## The pressure at which InBSbP (R3m) reaches a target density

Runs with MACE-MPA-0 in MACE 0.3.16 are used to determine the pressure at which InBSbP (R3m) has a density of 5.387 g/cm³, within 0.020 g/cm³. Runs can be carried out at 0, 1.5, 3 and 6 GPa, and nowhere in between.

The first run, at 0 GPa, gives 5.176 g/cm³. At this stage the result is too low. It is known that pressure raises the density, so the search moved to 1.5 GPa, which gave 5.292 g/cm³.

The last two runs, joined by a straight line, reach the target at approximately 2.7 GPa. The next run is therefore at 3 GPa, which gives 5.394 g/cm³. This meets the target within the tolerance, so the search is complete after three runs.

The runs discussed, in the order in which they were done:

```
pressure (GPa),density (g/cm³)
0,5.176
1.5,5.292
3,5.394
```